Progress on a search of crystals of space group P3m1 by Fermi velocity

This search covers 9 crystals of space group P3m1. The aim is a Fermi velocity of 5.19 ×10⁵ m/s, with a tolerance of 0.30 ×10⁵ m/s, and the Fermi velocity is computed with r2SCAN in VASP 6.6.1 for one candidate at a time. Earlier calculations already give the mean nearest-neighbour distance for every candidate. These values are collected here.

| candidate | mean nearest-neighbour distance (Å) |
|---|---|
| InCuSn | 2.685 |
| FeNiPt2 | 2.558 |
| AlCoCuIr | 2.514 |
| RuPbAsP | 2.419 |
| InAuSn | 2.809 |
| TiWN | 2.092 |
| CuAg | 2.606 |
| HfWCN | 2.213 |
| InAgSn | 2.890 |

Within crystals of space group P3m1, earlier results link a larger mean nearest-neighbour distance to a higher Fermi velocity in most cases. This relation shapes the choice of candidates.

The first candidate is InAuSn, and its Fermi velocity comes out as 11.18 ×10⁵ m/s. The target lies lower, so we went to a crystal with a smaller mean nearest-neighbour distance: RuPbAsP, at 2.419 Å, which gives 5.09 ×10⁵ m/s. This crystal meets the target within the tolerance, so no further candidates were needed after two runs.